Calculations with LDA, run in the unnamed plane-wave code, are used to find the pressure at which Cs2AgBiBr6 (Fm-3m) has a width of the top valence band of 1.16 eV to within 0.05 eV. Only the following settings can be calculated: -2, -1, 0, 0.3, 0.7, 1.5, 3, 5, 7.5 and 10 GPa.

The first run, at 0 GPa, gives 1.40 eV. Too high, but a single run cannot show which way to go. A second run at 0.3 GPa gives 1.43 eV. Drawing a straight line through the last two results gives about −2.40 GPa, so the next run is at −2 GPa, the nearest setting. It gives 1.17 eV. This is within the tolerance, so the search ends.